Selecting among crystals that contain gallium by effective hole mass

Among 11 crystals that contain gallium, one with an effective hole mass of 2.070 mₑ, within 0.060 mₑ, is wanted. Calculations with r2SCAN+rVV10 in the unnamed plane-wave code treat one candidate at a time.

The table below lists the band gap of each candidate, as known from earlier calculations.

| candidate | band gap (eV) |
|---|---|
| Ga2Ge2O5 (P-3m1) | 0.6 |
| ScAlGa2O6 (P-6m2) | 3.3 |
| Sc4GaN5 (C2/m) | 0.8 |
| Al3GaInP5 (R3m) | 1.4 |
| Sc3AlGaN5 (R3m) | 1.1 |
| LaAl2GaO6 (R3) | 4.8 |
| GaB2SbAs2 (P3m1) | 0.5 |
| GaAg2BS4 (I-4) | 2.1 |
| AlGaBi2O6 (R3) | 3.5 |
| AlGa2N3 (Fmm2) | 1.6 |
| Y2ScGaN4 (R3m) | 0.9 |

Among crystals that contain gallium, a larger band gap has mostly gone with a larger effective hole mass in earlier results. The search uses this to choose among the candidates. We begin with AlGaBi2O6, which gives 1.859 mₑ. The result falls short of the target. We therefore turn to LaAl2GaO6, whose band gap of 4.8 eV is larger. Its value is 2.071 mₑ. This lies within the tolerance. This crystal is the one that was sought.